Goal: a band gap of 0.96 eV ± 0.20 eV among 14 crystals of three elements. Candidates are calculated one by one (HSE06, VASP 6.6.1). Each candidate's volume per atom, taken from earlier calculations, is listed below.

```
candidate  structure  volume per atom (Å³)
TlSbF8          Amm2                 14.04
YBiO3          P-3m1                 14.35
Ca2MgO3        P-3m1                 12.33
MgCdSe2          R3m                 27.66
Mg2TeS            Cm                 27.64
Li2AlPd        F-43m                 13.98
TaAgO3          R-3c                 12.15
Ba3PbO4         Amm2                 20.52
Pt8SeS7           P1                 17.33
Ga2GeS         I-42d                 22.30
AlCuTe2         Ama2                 27.69
KGaTe2         I-42d                 36.88
Si2N2O        Cmc2_1                 11.88
Mg4SeO3        Pm-3m                 12.47
```

Earlier results for crystals of three elements show that those with a larger volume per atom mostly have a smaller band gap. This guides the choice.

For Li2AlPd, tried first, the band gap comes out at 0.00 eV.

The result is too low. Si2N2O, with the smaller volume per atom of 11.88 Å³, follows and gives 6.62 eV.

The result is too high. Mg4SeO3, with the larger volume per atom of 12.47 Å³, follows and gives 4.67 eV.

No remaining candidate lies in the required volume per atom window of 12.47 Å³ to 13.98 Å³, which follows from the results and the rule that guided the search. The search therefore stops here, after three runs. Closest was Li2AlPd, at 0.00 eV.